# Finding the strain along [010] under uniaxial stress that gives NbRuO4 (Cmmm) a chosen mean nearest-neighbour distance

The aim is to find the strain along [010] under uniaxial stress for which NbRuO4 (Cmmm) has a mean nearest-neighbour distance of 1.9993 Å, with a tolerance of 0.0002 Å. Each run is a calculation with PBEsol in Quantum ESPRESSO 7.5. Results can be looked up for the settings -2.4, -1.2, 0, +1.2 and +2.4 %, but not for any intermediate setting.

The first run, at −2.4 %, gives 1.9820 Å.

We know that stretching a crystal usually moves its atoms apart. With the value too low, the next run uses −1.2 % and gives 1.9913 Å.

Drawing a straight line through the last two results, we expect the target at about −0.2 %. The run at 0 %, the nearest setting we can use, gives 1.9970 Å.

The value moved toward the target, though not far enough. A run further on, at +1.2 %, gives 1.9993 Å.

The result lies within the tolerance, and no further runs are needed.

The following table gathers the runs discussed above and keeps the order in which they were made.

| strain (%) | mean nearest-neighbour distance (Å) |
|---|---|
| −2.4 | 1.9820 |
| −1.2 | 1.9913 |
| 0 | 1.9970 |
| 1.2 | 1.9993 |